Adjusting strain along [1-100] under uniaxial stress to reach a set volume per atom in Tc (hcp)

Runs with PBEsol in VASP were made to find the strain along [1-100] under uniaxial stress at which Tc (hcp) had a volume per atom of 14.12 Å³, within 0.01 Å³. Runs were possible only at the following settings: -1.2, 0, +1.2 and +2.4 %.

Starting at 0 %, the calculated value was 13.98 Å³. Because stretching a crystal usually gives it more volume, a result that was too low indicated which side to search next. The workflow ran +1.2 % and obtained 14.04 Å³. From the last two runs, a linear estimate placed the target near +2.8 %. The nearest available setting, +2.4 %, gave 14.11 Å³. The tolerance was met at this point, and the search ended.